You wanted to know which of the 13 crystals of space group F-43m has an effective hole mass of 0.69 mₑ, within 0.07 mₑ. Since the effective hole mass has to be calculated for one candidate at a time, I ran them one after another with r2SCAN in the unnamed code.

The table below lists the band gap of each candidate, taken from earlier calculations.

| candidate | band gap (eV) |
|---|---|
| CsInMoS4 | 1.0 |
| HfMnIrGe | 0.5 |
| ZrMnIrGe | 0.8 |
| SiGe6O8 | 2.8 |
| BaLiLuTeO6 | 3.9 |
| BaTaAlPbO6 | 3.9 |
| TiNi4SiO8 | 2.3 |
| LiInCo4Se8 | 0.5 |
| TiMnIrGe | 0.5 |
| SiPb6O8 | 2.6 |
| ZrMnIrSi | 1.0 |
| LiScCo4Se8 | 1.0 |
| LaAlSnPbO6 | 3.9 |

Earlier results for crystals of space group F-43m show that those with a larger band gap mostly have a larger effective hole mass, and I used this to guide the choice. The search began with ZrMnIrGe, at 0.31 mₑ. The value fell short, so I went on to CsInMoS4, whose band gap of 1.0 eV is larger. It came out at 0.71 mₑ. This is therefore the crystal the search was meant to find, reached after two runs.